**Selecting among crystals that contain tungsten by Debye temperature**

This section follows a search through 16 crystals that contain tungsten for a Debye temperature of 373 K, with a tolerance of 10 K, where each candidate was calculated in turn with PBE in VASP 6.6.1. Earlier calculations give the mean nearest-neighbour distance of every candidate, and these values are collected in the following table.

| candidate | mean nearest-neighbour distance (Å) |
|---|---|
| WSi2 (I4/mmm) | 2.61 |
| TiWO4 (I-4m2) | 1.97 |
| PtW3 (Cu3Au type) | 2.82 |
| VWN2 (P-6m2) | 2.13 |
| Nb2WMo2 (I4/mmm) | 2.77 |
| WMo (Cmmm) | 2.74 |
| Ta3W (Fm-3m) | 2.84 |
| AlFe2W (I4/mmm) | 2.54 |
| WO3 (ReO3 type) | 1.92 |
| TaW3 (P2/m) | 2.77 |
| TaWMo2 (Heusler) | 2.77 |
| W2MoO9 (Cmmm) | 1.91 |
| WMoN2 (Pmm2) | 2.18 |
| WSiC2 (R3m) | 1.94 |
| AlWCN (P3m1) | 1.97 |
| WMoSi4 (P2_1/m) | 2.61 |

The choice of candidates was guided by a trend seen earlier for crystals that contain tungsten: where the mean nearest-neighbour distance is larger, the Debye temperature is mostly lower.

The first candidate is AlFe2W, whose Debye temperature comes out as 470 K. Since the result lies above the target, the next candidate has a larger mean nearest-neighbour distance. It is Ta3W, at 2.84 Å, and it gives 270 K. A straight line through the last two results puts the target at a mean nearest-neighbour distance of about 2.69 Å. Of the candidates left, WMo comes nearest, at 2.74 Å, and it gives 398 K. Being too high, the result leads to PtW3, a candidate with a larger mean nearest-neighbour distance of 2.82 Å. Its calculation gives 331 K. As the result falls short of the target, Nb2WMo2, with a smaller mean nearest-neighbour distance of 2.77 Å, is calculated next and gives 379 K. This crystal meets the target within the tolerance and ends the search.